Among 11 elemental crystals, a crystal is sought whose elastic constant C12 equals 153.5 GPa to within 6.0 GPa. Candidates are calculated one after the other with optB88-vdW in CP2K.

For each candidate, the mean nearest-neighbour distance has been obtained in earlier calculations. These values are as follows.

| candidate | mean nearest-neighbour distance (Å) |
|---|---|
| Ag (bcc) | 2.871 |
| Si (P6_3/mmc) | 2.361 |
| Ba (bcc) | 4.314 |
| Pd (fcc) | 2.797 |
| Al (fcc) | 2.866 |
| Au (fcc) | 2.939 |
| Te (P3_121) | 2.924 |
| W (bcc) | 2.754 |
| Sn (P6_3/mmc) | 2.894 |
| Li (bcc) | 2.973 |
| K (bcc) | 4.543 |

For elemental crystals, earlier results indicate that the elastic constant C12 is mostly lower where the mean nearest-neighbour distance is larger. The choice of the next candidate follows this.

1. For W, the first candidate, the calculated elastic constant C12 is 198.6 GPa.
2. Since the value is too high, a candidate with a larger mean nearest-neighbour distance follows, namely Au with 2.939 Å. The calculation gives 139.9 GPa.
3. A straight line through the last two results puts the target at a mean nearest-neighbour distance of about 2.896 Å. Sn comes nearest among those left, at 2.894 Å. It gives 20.9 GPa.
4. The result for Sn moved away from the target, contrary to the rule of thumb, so the mean nearest-neighbour distance is evidently not the only factor. The search continues. Since the value is too low, a candidate with a smaller mean nearest-neighbour distance follows, namely Pd with 2.797 Å. The calculation gives 154.1 GPa.

The result matches the target of 153.5 GPa, so this is the crystal that was looked for.